### Finding a crystal with a given effective electron mass among crystals that contain indium

We have 9 crystals that contain indium. We want one with an effective electron mass of 0.26 mₑ, give or take 0.01 mₑ. Each candidate is calculated separately with PBE+D3 in SIESTA 5.4.2. The geometries were fixed in advance. They had been relaxed with PBEsol. We start from what earlier calculations give us. That is the band gap of every candidate, listed below.

```
candidate,structure,band gap (eV)
Al2GaInSb4,Cm,0.536
Al3In2As4P,Imm2,0.981
Al2GaInO6,R3,3.207
AlGaIn2Sb4,I-4,0.347
Al3In2As5,Imm2,0.917
AlGa2InO6,Cm,2.316
ZnIn2Se4,Aem2,1.034
AlGa2InO6,R3,2.642
Al2Ga2InP5,Imm2,1.444
```

Earlier results give us a hint for crystals that contain indium. Those with a larger band gap mostly have a larger effective electron mass as well. We let this guide the choice.

Take Al3In2As4P first. It gives 0.09 mₑ. The result is too low, so the next band gap should be larger. AlGa2InO6 (Cm) has 2.316 eV. It gives 0.26 mₑ. This is close enough to 0.26 mₑ. So this crystal is the one we wanted.